Screening sheets that contain tin for a specified density of states near the Fermi level

A crystal with a density of states near the Fermi level of 0.46 states/eV per atom, within 0.01 states/eV per atom, was sought among 11 sheets that contain tin. The density of states near the Fermi level was calculated for one candidate after another with rVV10 in the unnamed plane-wave code. The table below gives the mean nearest-neighbour distance for each candidate, as obtained in earlier calculations.

```
candidate,form,mean nearest-neighbour distance (Å)
VPtSnS6,2 layers,2.43
SnPbTeSe2,2 layers,2.90
VSnS4,2 layers,2.41
SiSnTe,single layer,2.96
In2SnTe2Se2,single layer,2.90
TaSnTe4,2 layers,2.85
ZrTaSn2Se8,single layer,2.69
MgTiSnTe4,2 layers,2.88
Sn2TeSeS2,single layer,2.71
Si6GeSn2PbC6,single layer,2.03
TiSnSe4,4 layers,2.63
```

The candidates were chosen with the help of earlier results for sheets that contain tin, in which a larger mean nearest-neighbour distance mostly goes together with a higher density of states near the Fermi level.

1. First, VSnS4 was calculated, with a result of 0.38 states/eV per atom.
2. Too low a result was obtained, and the next candidate, TiSnSe4, was picked for its larger mean nearest-neighbour distance of 2.63 Å. Its result is 0.33 states/eV per atom.
3. The result for TiSnSe4 moved away from the target, against the rule of thumb, so the mean nearest-neighbour distance is not all that counts. The search was continued. To bring the result up, SnPbTeSe2 was taken next, as its mean nearest-neighbour distance of 2.90 Å is larger. It gave 0.42 states/eV per atom.
4. Too low, so the search moved to a larger mean nearest-neighbour distance, choosing SiSnTe at 2.96 Å. It gave 0.46 states/eV per atom.

This lies within the tolerance, and the search was stopped after four runs, with this crystal as the result.